**MgZn2O3 (P3m1): biaxial strain in the (0001) plane needed for a chosen density**

The question is at which biaxial strain in the (0001) plane the density of MgZn2O3 (P3m1) comes to 4.693 g/cm³, within 0.008 g/cm³. It is settled by PET-OMAD-S calculations run in UPET 0.3.1. The settings open to us are limited to -1.5, 0, +1.5 and +3 %.

First run at +3 % gives 4.651 g/cm³. Next run: 0 %, chosen because the value is too low and stretching a crystal usually lowers its density. It gives 4.744 g/cm³. A linear estimate from the last two runs points to about +1.6 %. The closest available setting, +1.5 %, gives 4.687 g/cm³. Target reached within the tolerance after three runs, so no further runs are needed.